The aim here is to find at which biaxial strain in the (001) plane the band gap of La3YO6 (Pm) comes to 5.51 eV, within 0.01 eV. I answer this with HSE06@PBE calculations in GPAW. The structures used here had been relaxed with r2SCAN in advance. Calculations can be carried out only at the following settings: -1.5, -1, -0.5 and 0 %.

I started the search at -0.5 %, which gave 5.55 eV.

The result is too high, but one point cannot show the direction of change, so I added a run at -1.5 %. This gave 5.47 eV.

The last two runs, joined by a straight line, point to about -1.00 %. At -1 %, the closest available setting, I obtained 5.51 eV.

With this value inside the tolerance, I stopped the search after three runs in total.